The aim is to find the shear strain between [11-20] and [0001] that gives GeSn2Se3 (P-3m1) a mean nearest-neighbour distance of 2.884 Å, to within 0.003 Å. We run calculations with PBE in GPAW 26.7.0 to find it. The runs are limited to 0, +1.5, +3 and +4.5 %.

At 0 %, the first run gives 2.937 Å.
The search started at one end of the range, and the result was too high. That leaves only the settings on one side. I chose +1.5 % for the next run. The result was 2.919 Å.
Fitting a straight line to the last two runs, we expect the target at about +4.4 %. We run at +4.5 %, as close as we can get. The result is 2.884 Å.
This is within the tolerance, and the search is finished.